We look for a crystal among 13 crystals that contain tin with a minimum direct gap of 1.47 eV. A result within 0.05 eV counts. Each candidate is calculated on its own with rev-vdW-DF2 in VASP. The structures used here come from an earlier relaxation with PBE+D3(BJ).

For each candidate, the mean atomic mass is known in advance. The values are listed here.

| candidate | structure | mean atomic mass (u) |
|---|---|---|
| CdSnO2 | P4mm | 66 |
| Sn4Se5S3 | Pm | 80 |
| SnPbO3 | Cmcm | 75 |
| ZnSnO2 | P4mm | 54 |
| SnSeS | P3m1 | 77 |
| BaSnF4 | P4/nmm | 55 |
| PtSnSe2S2 | P2/m | 89 |
| HfSnSe4 | P-3m1 | 102 |
| Sn2Se3S | Pm | 84 |
| SnSe2 | Ibam | 92 |
| HfSn2SeS5 | Cm | 73 |
| ZrHfSnS6 | P3m1 | 65 |
| SnS2 | CdI2 type | 61 |

I used a trend from earlier results for crystals that contain tin. In these, a higher mean atomic mass mostly comes with a smaller minimum direct gap.

1. For SnSeS, the first candidate, we get 1.00 eV.
2. Since the result is too low, we look for a lower mean atomic mass. CdSnO2 has 66 u. Its result is 1.08 eV.
3. This is too low. So we pick a crystal with a lower mean atomic mass: SnS2, with 61 u. It gives 1.62 eV.
4. A straight line through the last two results puts the target at a mean atomic mass of about 62 u. Of the crystals left, ZrHfSnS6 comes closest, at 65 u. It gives 1.49 eV.

It meets the target within the tolerance. The search needed four runs to find this crystal.